We want to find the shear strain between [0001] and [1-100] that brings the basal-plane lattice thermal conductivity at 300 K of AlN (wurtzite) to 329.57 W/(m K), with a tolerance of 0.70 W/(m K), using PET-OMat-S+D3(BJ) calculations in UPET. The setting cannot be varied freely here, because results can be obtained at 0, +0.75, +1.5 and +2.25 % and at no other values.

A first calculation at +0.75 % yields 318.57 W/(m K).

Because the value is too low and one point fixes no direction, we take a second point at 0 %, where we find 329.26 W/(m K). The result is within the tolerance of the target, so we stop here, having made two runs.